This section determines the strain along [11-20] under uniaxial stress for which the volume per atom of Al3Sb2As (P3m1) is 28.155 Å³ within 0.040 Å³. All runs use PET-OMat-S in UPET. Runs are available at -3, -1.5, 0, +1.5 and +3 % and at no intermediate or further settings.

At 0 %, the first calculation gives 27.928 Å³.

The result so far is too low. Since stretching a crystal usually gives it more volume, the next run used +1.5 %, which gave 28.134 Å³.

At +1.5 %, the result of 28.134 Å³ meets the target of 28.155 Å³. In total two runs were needed.